Dependence of the volume per atom of ScIn3 (Cu3Au type) on biaxial strain in the (111) plane

The biaxial strain in the (111) plane at which the volume per atom of ScIn3 (Cu3Au type) reaches 22.61 Å³, within 0.02 Å³, is sought by calculations with r2SCAN in VASP. Calculations can be carried out at -1.5, -1, -0.5 and 0 % and at no other settings.

The first run, at 0 %, gives 22.74 Å³. Because stretching a crystal usually gives it more volume, and the value so far is too high, the search was moved to -0.5 %. A value of 22.61 Å³ was found. This is within the tolerance, and the search ends after two runs.